**Candidate search for a given minimum direct gap among crystals of space group P-3m1**

Search among 12 crystals of space group P-3m1 for a minimum direct gap of 2.3 eV, within 0.2 eV. Method: HSE06 in VASP 6.6.1, one candidate per run. Before these calculations, all structures had been relaxed with r2SCAN. The mean atomic mass of each candidate is already known:

| candidate | mean atomic mass (u) |
|---|---|
| SrAl2C2 | 33 |
| Cs2TiF6 | 48 |
| GaAu2BiO4 | 92 |
| AlInCu2O4 | 42 |
| Mg2PbS3 | 59 |
| Ba3ZrSn2O9 | 59 |
| Zr2TiO6 | 36 |
| YScAl2O6 | 28 |
| Ca2MgO3 | 25 |
| SrCa2Sb2 | 82 |
| CdPb2Te3 | 152 |
| AlGaAg2O4 | 47 |

Earlier results for crystals of space group P-3m1 show that those with a higher mean atomic mass mostly have a smaller minimum direct gap. This guides the choice of candidates.

1. First candidate: Mg2PbS3. Its minimum direct gap is 2.6 eV.
2. A candidate with a higher mean atomic mass should bring the value down. The next one is SrCa2Sb2, whose mean atomic mass is 82 u, and it gives 2.4 eV.

SrCa2Sb2 meets the target of 2.3 eV with 2.4 eV, after two runs.